The question is which biaxial strain in the (001) plane gives Ga2CuAgSe4 (I-4) a volume per atom of 23.047 Å³, within 0.030 Å³. It was answered by calculations with PBEsol in VASP 6.6.1. Calculations are available only at the following settings: -2, -1, 0, +1 and +2 %.

The search begins at 0 %, which gives 22.889 Å³. The value so far is too low. Since stretching a crystal usually gives it more volume, the next setting to try is +2 %, which gives 23.172 Å³. A straight line through the last two runs reaches the target at about +1.1 %. The nearest available setting is +1 %, which gives 23.034 Å³. That meets the target within the tolerance, which ends the search after three runs.

The following table gathers the runs described above, listed in the sequence in which they were made.

| strain (%) | volume per atom (Å³) |
|---|---|
| 0 | 22.889 |
| 2 | 23.172 |
| 1 | 23.034 |